**Which of the crystals of space group I-4m2 has the wanted mean nearest-neighbour distance**

The aim is to find, among 11 crystals of space group I-4m2, one whose mean nearest-neighbour distance is 2.4494 Å within 0.0400 Å. Candidates are done one at a time, with rev-vdW-DF2 in VASP. Known beforehand is the mean atomic mass of every candidate:

```json
[
  {"candidate": "GeSb2Te4", "mean atomic mass (u)": 118.08},
  {"candidate": "NbWO4", "mean atomic mass (u)": 56.79},
  {"candidate": "Nb4CN2", "mean atomic mass (u)": 58.81},
  {"candidate": "GeSb2Se4", "mean atomic mass (u)": 90.29},
  {"candidate": "Zn3Hg2Te5", "mean atomic mass (u)": 123.53},
  {"candidate": "SiGe5", "mean atomic mass (u)": 65.21},
  {"candidate": "Al2In3P5", "mean atomic mass (u)": 55.33},
  {"candidate": "VWO4", "mean atomic mass (u)": 49.80},
  {"candidate": "Zr4CN2", "mean atomic mass (u)": 57.85},
  {"candidate": "Sc2GeTe4", "mean atomic mass (u)": 96.13},
  {"candidate": "Ti4CN2", "mean atomic mass (u)": 33.07}
]
```

Among crystals of space group I-4m2, those with a higher mean atomic mass mostly have a larger mean nearest-neighbour distance. Earlier results show this. The search uses it. Ti4CN2 goes first and gives 2.0731 Å. The result lies below the target. Next is SiGe5, with a higher mean atomic mass of 65.21 u. It gives 2.4474 Å. This crystal is the one sought. No further candidates need checking.